# Which of the crystals that contain oxygen has the wanted volume per atom

The question is which of these 12 crystals that contain oxygen has a volume per atom of 11.35 Å³, within 0.20 Å³. The volume per atom is calculated with PBEsol in the unnamed plane-wave code, one candidate at a time. Every candidate has a known mean atomic mass, shown in the following table.

\begin{tabular}{lrr}
\hline
candidate & structure & mean atomic mass (u) \\
\hline
Cu2GeO3 & Cm & 41 \\
HfGeO4 & C2/m & 53 \\
AlInO3 & R32 & 38 \\
HfTiO4 & I-4m2 & 48 \\
ZnCd3Sn2O8 & Pm & 55 \\
GeSnCO & P3m1 & 55 \\
Ti2O & CdI2 type & 37 \\
Au4SO & P-43m & 139 \\
Ba6Pt5O15 & R32 & 78 \\
LuAlBi2O6 & P4/mmm & 72 \\
MgO & R-3m & 20 \\
SrRuO3 & cubic perovskite & 47 \\
\hline
\end{tabular}

Among crystals that contain oxygen, a higher mean atomic mass has mostly gone with a larger volume per atom in earlier results, so the next candidate is chosen accordingly.

First up is Au4SO. Its volume per atom comes out at 20.07 Å³.

To bring the value down, the next candidate has a lower mean atomic mass: SrRuO3 (47 u). The result is 11.94 Å³.

A straight line through the last two results puts the target at a mean atomic mass of about 40 u. Of the remaining candidates, Cu2GeO3 comes closest with 41 u, and it gives 11.29 Å³.

That is within the tolerance, so this crystal is the one being looked for.